**Searching crystals of space group P3m1 for a given density**

Which of 11 crystals of space group P3m1 has a density of 7.84 g/cm³, within 0.30 g/cm³? I worked through them one at a time with PBEsol calculations in GPAW 26.7.0. The mean atomic mass is already known for every candidate, as listed below.

| candidate | mean atomic mass (u) |
|---|---|
| In2Co2NiAu | 100.5 |
| GaCu | 66.6 |
| SiGe3C2 | 45.0 |
| Ge5Sn2Pb | 101.0 |
| MgZnSe2 | 61.9 |
| CoCuRhIr | 104.4 |
| LuScO3 | 53.6 |
| Al2Fe6Si3Sn | 49.3 |
| Al3SbAsP | 51.4 |
| Ge5Sn | 80.3 |
| Al2SbP | 51.7 |

Earlier results for crystals of space group P3m1 suggest that the density is mostly higher when the mean atomic mass is higher. That guided my choice. I started with SiGe3C2, which gives 4.53 g/cm³. The value is too low, so GaCu is tried next for its higher mean atomic mass of 66.6 u. It gives 7.88 g/cm³. This crystal is the one I was searching for.